Finding the pressure that gives HfTiSi4 (F222) the wanted lattice parameter b

Task: find the pressure at which the lattice parameter b of HfTiSi4 (F222) reaches 8.3385 Å, within 0.0090 Å. We answer this with PET-OMat-S calculations in UPET 0.3.1. Only the settings 0, 2.5, 5 and 7.5 GPa can be used for the runs.

We start at 0 GPa. The result is 8.4695 Å. So far the result is too high. We use a known fact here: pressure usually shortens the lattice parameters. This points to 2.5 GPa, which gives 8.4031 Å. We draw a straight line through the last two results. It meets the target at about 4.9 GPa. We run at 5 GPa, the closest setting we have, and get 8.3418 Å. We are close enough to 8.3385 Å now, so we stop. In total we made three runs.